We searched for the strain along [11-20] under uniaxial stress that brings the volume per atom of TaTe2 (R-3m) to 25.55 Å³ within 0.05 Å³, using LDA in SIESTA. We can run at -3, -1.5, 0, +1.5 and +3 % and at no other setting.

At 0 %, the starting value is 25.67 Å³.

Because stretching a crystal usually gives it more volume, a result that is too high points to −1.5 %. That run gives 25.44 Å³. Neither −1.5 % nor 0 %, which are neighbours among the available settings, gives a result within tolerance, although 25.55 Å³ lies between the two. The nearest result is 25.44 Å³, from −1.5 %. Interpolating linearly gives about −0.8 %.